Tuning the electron affinity of HfO2 (P2_1/c) by thickness of a film with (001) faces

To find the thickness of a film with (001) faces that brings the electron affinity of HfO2 (P2_1/c) to 3.14 eV (within 0.02 eV), a series of r2SCAN calculations was run in VASP. Only the following settings can be checked: 5.2, 7.9, 10.5 and 13.1 Å.

The first run, at 7.9 Å, gives 2.79 eV.

That is too low, and one run does not show which way to go. A second run at 13.1 Å gives 3.14 eV.

That is within tolerance of the target, so the search stops here.